Choosing among crystals that contain aluminium by band gap

In this exercise, the band gap of 9 crystals that contain aluminium is calculated one candidate at a time, using revPBE in FLEUR, until one comes within 0.1 eV of 2.6 eV. Each crystal structure was first relaxed with PBEsol, and the calculations were then performed on the relaxed structures. The mean atomic mass needs no calculation, as it is known for all candidates. It is shown in the table below.

```
candidate           mean atomic mass (u)
AlInO3 (R3c)                          38
Ti3Al2W3 (R32)                        94
Al3CoNi2 (P2/m)                       43
GaAlN2 (P4/mmm)                       31
Al2GaSb3 (P3m1)                       81
Zr4Al2CN (P-3m1)                      56
AlH3 (R-3c)                            8
AlN (P6_3/mmc)                        20
Al3Ag (Cu3Au type)                    47
```

In earlier results for crystals that contain aluminium, crystals with a higher mean atomic mass have usually had a smaller band gap. The search makes use of this trend. For AlN, the first candidate, the calculated band gap is 3.5 eV. The result is above the target, so we move to a crystal with a higher mean atomic mass. We choose AlInO3 (38 u), which gives 2.6 eV. This is the crystal we were looking for, so the search stops here.